This memo tracks a search through 10 films that contain germanium for an ionisation energy of 7.7 eV, within 0.1 eV. Each candidate is run separately with PBEsol in GPAW 26.7.0 with local orbitals. The band gap for each candidate is already known from earlier calculations:

| candidate | crystal structure | film | band gap (eV) |
|---|---|---|---|
| GeSn(110) | zinc blende | 10.8 Å, H-capped | 0.54 |
| GeS(11-20) | R3m | 16.9 Å | 0.60 |
| ZrGeO4(100) | C2/m | 16.9 Å | 3.20 |
| GeSnN2(010) | Ima2 | 11.5 Å | 0.59 |
| SiGeO4(010) | Pc | 7.1 Å | 3.29 |
| Zn2GeSn2O8(100) | C2/m | 5.2 Å | 2.20 |
| SiGeSn(100) | Imm2 | 4.1 Å, H-capped | 1.89 |
| Ge3Sn(11-20) | P3m1 | 8.3 Å, H-capped | 1.20 |
| GeSnSeS(11-20) | R3m | 4.0 Å | 1.09 |
| Ge2SnPb3Te6(110) | – | 10 Å, Ge at the surface | 0.37 |

For films that contain germanium, earlier results point to a trend: the band gap and the ionisation energy mostly rise together. So a larger band gap suggests a higher ionisation energy, and we pick accordingly.

For the first candidate, GeSnN2(010), the ionisation energy is 4.5 eV. The result is below target, so a larger band gap is called for. ZrGeO4(100) has 3.20 eV and comes out at 6.7 eV. We fell short, so the next pick has a larger band gap. That is SiGeO4(010), with 3.29 eV, giving 7.7 eV. This crystal fits the requirement, which wraps up the search after three runs.